Screening of crystals of space group P-4m2 for a given static permittivity

We looked for a static permittivity of 10.1, within 0.5, among 8 crystals of space group P-4m2. One candidate at a time was calculated with LDA in VASP 6.6.1.

The band gap of each candidate is known from earlier calculations and is listed below.

| candidate | band gap (eV) |
|---|---|
| ZrHfO4 | 4.2 |
| CdZnS2 | 1.4 |
| AlBN2 | 3.0 |
| SiC3 | 1.2 |
| Hf4TiSi2SnO16 | 3.8 |
| Zn2SeS | 1.6 |
| Al2AsP | 1.1 |
| ZnBeSe2 | 2.4 |

In earlier results for crystals of space group P-4m2, crystals whose band gap is larger mostly have a higher static permittivity. We rely on this trend when selecting candidates.

CdZnS2 was calculated first and gave a static permittivity of 9.3. The last result fell short of the target. We therefore moved to a larger band gap and calculated Zn2SeS (1.6 eV), obtaining 9.5. A straight line through the last two results puts the target at a band gap of about 2.2 eV. Of the remaining candidates, ZnBeSe2 comes nearest, at 2.4 eV, and it gave 8.9. For ZnBeSe2, the result went in the wrong direction. The band gap alone therefore does not settle the outcome. With the result below the target, we turned to AlBN2, whose band gap of 3.0 eV is larger. It yielded 9.9. It is therefore the crystal that was looked for. The search required four runs.